# Picking one of the crystals of two elements by its band gap

Among 13 crystals of two elements, we looked for one with a band gap of 2.1 eV, within 0.2 eV. The band gap was calculated with PBEsol+D3(BJ) in VASP, candidate by candidate. The crystal structures had been relaxed with r2SCAN before these calculations.

The mean atomic mass did not need calculating. It was known for all candidates, as follows.

| candidate | mean atomic mass (u) |
|---|---|
| Mg2C (antifluorite) | 20.21 |
| SrCl2 (fluorite) | 52.84 |
| CuP2 (P2_1/c) | 41.83 |
| SrCl2 (Pnnm) | 52.84 |
| Ca2Pb (Pnma) | 95.79 |
| Cu3Ge (P6_3/mmc) | 65.82 |
| MgH2 (rutile) | 8.77 |
| SrB6 (Pm-3m) | 21.78 |
| In3Cu2 (C2/m) | 94.31 |
| Al2O3 (R-3c) | 20.39 |
| AuPb4 (Ccce) | 205.15 |
| Ca2In (Pnma) | 64.99 |
| SiC (P6_3mc) | 20.05 |

The choice followed earlier results for crystals of two elements. In these, the band gap was mostly smaller where the mean atomic mass was higher.

We started with Ca2In. It gave 0.0 eV.

That was too low. So a crystal with a lower mean atomic mass came next: SiC, with 20.05 u. It gave 2.1 eV.

That result lay within the tolerance. This was the crystal looked for, found after two runs.